### Search over strain along [010] under uniaxial stress for a target mean nearest-neighbour distance of Ti2NbVO8 (Pmmm)

A search was made for the strain along [010] under uniaxial stress that brought the mean nearest-neighbour distance of Ti2NbVO8 (Pmmm) to 1.959 Å, within 0.001 Å, using calculations with PBEsol in VASP 6.6.1. Only the settings -3, -2, -1 and 0 % were accessible to the calculations.

Starting at 0 %, the calculation gave a value of 1.962 Å.

The current value was too high, and because stretching a crystal usually moves its atoms apart, the search turned to the side this implied. At -1 % the result was 1.959 Å.

The value was within the tolerance, so the search concluded after two runs.